Which of 11 crystals that contain aluminium has a mean nearest-neighbour distance of 2.50 Å, within a tolerance of 0.04 Å? To answer this, the mean nearest-neighbour distance is computed for each candidate in turn with MACE-MPA-0 in MACE 0.3.16.

The mean atomic mass of each candidate is already known and is listed in the following table.

<table>
<tr><th>candidate</th><th>mean atomic mass (u)</th></tr>
<tr><td>Al2Ga2SbAs2P (Cm)</td><td>62.00</td></tr>
<tr><td>AlGa2InPN3 (Cm)</td><td>44.28</td></tr>
<tr><td>LaAl2BO6 (R32)</td><td>29.97</td></tr>
<tr><td>Al3In2As5 (Imm2)</td><td>68.52</td></tr>
<tr><td>AlAg4 (R-3m)</td><td>91.69</td></tr>
<tr><td>Ta2Al (P4_2/mnm)</td><td>129.63</td></tr>
<tr><td>Ti3Al (P6_3/mmc)</td><td>42.65</td></tr>
<tr><td>Al4CuRu (R-3m)</td><td>45.42</td></tr>
<tr><td>Al4SiO8 (C2/m)</td><td>20.31</td></tr>
<tr><td>AlGaAg2Te4 (I-4)</td><td>102.86</td></tr>
<tr><td>Al2Pd (P-62m)</td><td>53.46</td></tr>
</table>

Earlier results for crystals that contain aluminium show that those with a higher mean atomic mass mostly have a larger mean nearest-neighbour distance, and this tendency guides the choice of candidates.

1. The first candidate is Ta2Al, and its mean nearest-neighbour distance comes out at 2.67 Å.
2. Because this value is above the target, the next calculation concerns AlGaAg2Te4, whose mean atomic mass is lower, at 102.86 u. It returns 2.70 Å.
3. For AlGaAg2Te4, the result moved away from the target in spite of the rule of thumb. Evidently the mean atomic mass is not all that matters, and further candidates are considered. Since the value exceeds the target, the search turns to a crystal with a lower mean atomic mass, namely AlAg4 (91.69 u). The result is 2.84 Å.
4. Against the expectation from the rule of thumb, AlAg4 gives a value further from the target. The mean atomic mass is therefore not the sole factor, and the search proceeds. Since the value exceeds the target, the search turns to a crystal with a lower mean atomic mass, namely Al2Ga2SbAs2P (62.00 u). The result is 2.45 Å.
5. According to a straight line through the two most recent results, the target corresponds to a mean atomic mass of about 65.81 u. The candidate closest to this value is Al3In2As5, with 68.52 u, and it produces 2.50 Å.

The value lies within the tolerance of the target, and the crystal sought has been identified after five runs.